### A search of films that contain zinc for a target ionisation energy

Here we search 11 films that contain zinc for one with an ionisation energy of 5.99 eV, accepting a deviation of 0.10 eV. The calculations, made one candidate at a time, use AM05 in SIESTA 5.4.2.

For each candidate, the band gap is known from earlier calculations and is shown below.

```json
[
  {"candidate": "MgZnSe2(10-10)", "crystal structure": "P6_3mc", "film": "7.2 Å", "band gap (eV)": 2.002},
  {"candidate": "ZnO(10-10)", "crystal structure": "–", "film": "8 Å, O at the surface", "band gap (eV)": 1.229},
  {"candidate": "ZnCl2(110)", "crystal structure": "I-42d", "film": "8.3 Å", "band gap (eV)": 3.873},
  {"candidate": "ZnTe(11-20)", "crystal structure": "wurtzite", "film": "8.6 Å", "band gap (eV)": 2.344},
  {"candidate": "ZnCd2SeS2(11-20)", "crystal structure": "P3m1", "film": "4.1 Å", "band gap (eV)": 2.497},
  {"candidate": "Zn5TeSe2S2(100)", "crystal structure": "I-4m2", "film": "4.0 Å", "band gap (eV)": 2.279},
  {"candidate": "ZnSnSb2(110)", "crystal structure": "I-42d", "film": "8.8 Å", "band gap (eV)": 0.166},
  {"candidate": "Zn3SbP5(001)", "crystal structure": "–", "film": "14 Å, Sb at the surface", "band gap (eV)": 1.287},
  {"candidate": "ZnHgS2(11-20)", "crystal structure": "R3m", "film": "4.0 Å", "band gap (eV)": 2.315},
  {"candidate": "SrZnNF(100)", "crystal structure": "P4/nmm", "film": "3.7 Å", "band gap (eV)": 1.163},
  {"candidate": "Ta2ZnO6(001)", "crystal structure": "P4_2/mnm", "film": "9.2 Å", "band gap (eV)": 2.861}
]
```

Earlier results for films that contain zinc show that those with a larger band gap mostly have a higher ionisation energy. We use this trend to guide our choice.

1. We begin with SrZnNF(100). Its ionisation energy comes out as 2.99 eV.
2. The result falls short of the target. Following the rule of thumb, we move to a larger band gap and calculate ZnCl2(110), whose band gap is 3.873 eV. The result is 7.53 eV.
3. A linear estimate from the last two results suggests a band gap of roughly 2.954 eV. Among those left, Ta2ZnO6(001) is the nearest, at 2.861 eV. Its result is 7.58 eV.
4. The value for Ta2ZnO6(001) lies further from the target than before, so the band gap cannot be the only consideration. We nevertheless continue with the search. We are above the target, so we look for a smaller band gap. The choice falls on MgZnSe2(10-10), with 2.002 eV, which gives 5.99 eV.

Its value matches the target of 5.99 eV within the tolerance, so this crystal is the one we sought.